The aim is to find, among 13 crystals of space group R3m that contain arsenic, one whose lattice thermal conductivity at 300 K equals 22.48 W/(m K) within 0.80 W/(m K). Candidates are calculated one at a time with PET-MAD-S 1.6, using UPET.

Values of Debye temperature for all candidates, known from earlier calculations, are collected in the table below.

<table>
<tr><th>candidate</th><th>elastic Debye temperature (K)</th></tr>
<tr><td>CuGeAsS</td><td>320</td></tr>
<tr><td>Al3In2As3P2</td><td>337</td></tr>
<tr><td>In5As3P2</td><td>246</td></tr>
<tr><td>Al2GaIn2As5</td><td>295</td></tr>
<tr><td>Al7Sb6As</td><td>283</td></tr>
<tr><td>Ga7Sb6As</td><td>258</td></tr>
<tr><td>Al5SbAsP3</td><td>418</td></tr>
<tr><td>CuGeAsSe</td><td>281</td></tr>
<tr><td>In7Sb6As</td><td>201</td></tr>
<tr><td>Al3GaInAs5</td><td>329</td></tr>
<tr><td>Al3B2As3P2</td><td>517</td></tr>
<tr><td>Ga5SbAsP3</td><td>350</td></tr>
<tr><td>Al7Sb2As4P</td><td>355</td></tr>
</table>

Earlier results for crystals of space group R3m that contain arsenic link a higher Debye temperature to a higher lattice thermal conductivity at 300 K in most cases, and the candidates are chosen accordingly. We start with Al7Sb6As, which gives 29.31 W/(m K). The value is too high. We therefore turn to In7Sb6As, whose Debye temperature is lower at 201 K, and obtain 10.78 W/(m K). A straight line through the two most recent results meets the target at a Debye temperature near 253 K. The nearest remaining candidate, Ga7Sb6As with 258 K, gives 22.37 W/(m K). The search is thus complete after three runs, with this crystal as the result.